Problem: at which pressure does the density of Ga6InAs7 (R3m) reach 5.1 g/cm³, within 0.1 g/cm³? We answer this with MACE-MPA-0 calculations in MACE. Calculations are available only at the following settings: 0, 2, 4, 6 and 8 GPa.

A first calculation at 4 GPa returns 5.4 g/cm³.

Physics tells us that pressure raises the density. With the current value too high, the search moves to 0 GPa, which gives 5.1 g/cm³. This is within the tolerance, so the search ends.